Which strain along [1-100] under uniaxial stress gives InSb (wurtzite) a volume per atom of 36.93 Å³, to within 0.02 Å³? We find out by calculating with PBE in VASP. The settings we can actually compute are 0, +0.8, +1.6 and +2.4 %, and that is the full list.

We start at 0 % and get 36.52 Å³.

Right now we are too low. Here the physics helps: stretching a crystal usually gives it more volume. That points us to +1.6 %, which gives 36.80 Å³.

Fitting a straight line to the last two results, we land at roughly +2.34 %. The closest setting is +2.4 %, and there we get 36.94 Å³.

That falls inside the tolerance around the target, and we are done after three runs.